Which biaxial strain in the (111) plane gives ScS (rock salt) the right volume per atom

At which biaxial strain in the (111) plane does ScS (rock salt) reach a volume per atom of 17.683 Å³, within 0.040 Å³? We answer that by running r2SCAN calculations in GPAW 26.7.0. The runs are limited to 0, +1.5, +3 and +4.5 %, with nothing in between.

We start at +1.5 % and get 17.950 Å³.

The value so far is too high, and we know that stretching a crystal usually gives it more volume. That points us to 0 %, which gives 17.685 Å³. That's within the tolerance of the target, so we can stop here.